## Search over pressure for the target lattice parameter a of Co4Si3Ge (R3)

This memo records a search for the pressure at which Co4Si3Ge (R3) has a lattice parameter a of 6.236 Å, within 0.004 Å, using r2SCAN in GPAW. Runs are available only at the following settings: 0, 2.5, 5 and 7.5 GPa.

The first run, at 5 GPa, gives 6.226 Å. Pressure usually shortens the lattice parameters. With the value too low, this points to 0 GPa as the next setting. Result: 6.269 Å. Between 0 GPa and 5 GPa the result crosses the target. The run at 2.5 GPa gives 6.247 Å. The results for the adjacent settings 2.5 GPa and 5 GPa enclose 6.236 Å, yet each lies outside the tolerance. The closest result belongs to 5 GPa and amounts to 6.226 Å. Joining the two results by a straight line gives an estimate of about 3.8 GPa for the target.